The task was to identify which of 10 crystals of space group Pm-3m has a density of 7.7 g/cm³ within 0.2 g/cm³. The density was computed successively for individual candidates with r2SCAN in VASP 6.6.1.

The mean atomic mass of each candidate is already known and is listed below.

```
candidate  mean atomic mass (u)
SrB6                         22
SbO                          69
Ca3SnO                       51
Ba3AsN                      100
Cd3PbSe4                    108
CaB6                         15
Ti3AlN4                      28
BaB6                         29
SnPb3Te4                    156
AlCo3C                       43
```

Earlier results for crystals of space group Pm-3m show that those with a higher mean atomic mass mostly have a higher density. This trend was used to guide the choice among the candidates.

For SrB6, the first candidate, the calculation yields 3.4 g/cm³. The value lies below the target. The next candidate, Cd3PbSe4, has a higher mean atomic mass of 108 u and gives 7.2 g/cm³. To raise the result, we selected a crystal with a higher mean atomic mass: SnPb3Te4, at 156 u. Its calculation yields 7.6 g/cm³. This agrees with the target of 7.7 g/cm³ within the tolerance, so this crystal is the one sought, identified after three runs.